Search among crystals that contain fluorine for a specified density

For a set of 14 crystals that contain fluorine, a candidate with a density of 6.87 g/cm³, within 0.20 g/cm³, was sought. The calculations were performed with VASP and PBEsol, one candidate at a time.

The following table gives the known mean atomic mass for each candidate.

```
candidate,mean atomic mass (u)
K4LiF5 (R-3m),26
KFeF3 (P4/mmm),30
NaLi4F5 (I4/mmm),15
KLi3F4 (Pm-3m),17
LiAgH2F4 (P2/m),24
RbKGeF6 (P3m1),35
Na3Li2F5 (I4/mmm),18
LaAgF4 (P-6m2),54
K2CaF4 (I4/mmm),28
Ag3SF2 (Immm),66
Ba4ClF7 (Pm),60
Li3InF6 (Fm-3m),25
HfF2 (I4/mmm),72
Rb4IF3 (Pm-3m),66
```

Earlier results for crystals that contain fluorine show that those with a higher mean atomic mass mostly have a higher density. This trend was used to guide the choice of candidates. The calculation for LiAgH2F4, chosen as the first candidate, yielded 3.82 g/cm³. Since the value fell short of the target, LaAgF4, with a higher mean atomic mass of 54 u, was calculated next, yielding 6.93 g/cm³. Agreement within the tolerance was thereby obtained, and the search among the crystals was ended after two runs.